We want to find the strain along [100] under uniaxial stress at which Ga2FeMoGe2 (P-4m2) has a transverse strain of 0.66 %, give or take 0.07 %. To do so, we run calculations with PET-OMat-S in UPET. It helps to keep in mind that the calculations cover just -1.6, -0.8, +0.8 and +1.6 %, and nothing beyond these settings.

The first run, at +0.8 %, gives -0.31 %. The value so far is too low. Since a crystal that is stretched in one direction usually shrinks across it, the next setting to try is -1.6 %, on the side this points to. It gives 0.68 %. That result lies within the tolerance, and the search ends here, after two runs.